For NaH (rock salt), the pressure is to be found at which the volume per atom equals 12.46 Å³ within 0.20 Å³. To this end, a series of calculations is performed in GPAW with PBEsol. Runs were possible at 0, 3, 6 and 12 GPa only, and the discussion below is confined to these settings.

As a starting point, the calculation at 0 GPa gives 13.63 Å³. At 3 GPa, the calculation gives 12.33 Å³. This setting was selected because the preceding value was too high and because pressure lowers the volume per atom. This is sufficiently close to the target value of 12.46 Å³, and the search ends here. An interpolation between the runs places the exact value of 12.46 Å³ at approximately 2.70 GPa.